Finding the strain along [11-20] under uniaxial stress that gives SiC (P3m1) a target mean nearest-neighbour distance

For SiC (P3m1), the strain along [11-20] under uniaxial stress is varied until the mean nearest-neighbour distance reaches 1.861 Å within 0.001 Å. Each run is an r2SCAN calculation in the unnamed plane-wave code. No values are stored for settings other than -3, -1.5, 0, +1.5 and +3 %.

Starting at 0 % gives a value of 1.885 Å. The value so far is too high. Since stretching a crystal usually moves its atoms apart, the next run uses -1.5 %, which gives 1.873 Å.

A linear estimate from the previous two runs gives about -3.0 %. Next comes -3 %, the nearest available setting, with 1.861 Å. This is within the tolerance, so the search ends here.